Which of 14 crystals of space group P2/m has a maximum zone-centre phonon frequency without LO shift of 406.39 cm⁻¹ within 30.00 cm⁻¹? To answer this, candidates were calculated one after another using PBEsol as implemented in VASP.

The table below gives the volume per atom of each candidate, taken from earlier calculations.

| candidate | volume per atom (Å³) |
|---|---|
| Al5Ni | 14.65 |
| YScIn2N4 | 12.65 |
| SiGe3O8 | 9.02 |
| Al2CuPt | 13.93 |
| Si3SnO8 | 8.88 |
| Sn4Pb2Te3Se3 | 29.36 |
| ZrHf3O8 | 12.44 |
| ScAl2InN4 | 10.08 |
| Mg6SO5 | 10.67 |
| Al5Co | 14.36 |
| Y2ScInN4 | 13.09 |
| CaScBiTe2Se2 | 29.20 |
| Mg2ZnCd3O6 | 11.82 |
| MgZn4CdO6 | 10.28 |

Among crystals of space group P2/m, a larger volume per atom has in earlier results mostly gone with a lower maximum zone-centre phonon frequency without LO shift. The selection of candidates was guided accordingly.

Starting with Y2ScInN4, the calculated maximum zone-centre phonon frequency without LO shift is 572.57 cm⁻¹.

This is too high, so a crystal with a larger volume per atom was chosen next: Al5Ni, with a volume per atom of 14.65 Å³. It gives 393.25 cm⁻¹.

This is the crystal sought, identified after two runs.